Target: a volume per atom of 16.856 Å³ ± 0.020 Å³ for ScHfGa2Mo2 (Amm2). Parameter varied: strain along [010] under uniaxial stress. Method: PET-OMAD-S, UPET 0.3.1. The protocol allows calculations at -3, -1.5, 0, +1.5 and +3 % and at no intermediate or further settings.

Run 1, at +3 %, gives 17.303 Å³.

At this stage the result is too high, and stretching a crystal usually gives it more volume. Setting +1.5 % is therefore run next. It gives 17.191 Å³.

Estimate (straight line through the last two runs): about -3.0 %. Next run at -3 %, nearest available. Result: 16.864 Å³.

The result agrees with the target of 16.856 Å³ to within the tolerance, so the search is complete after three runs.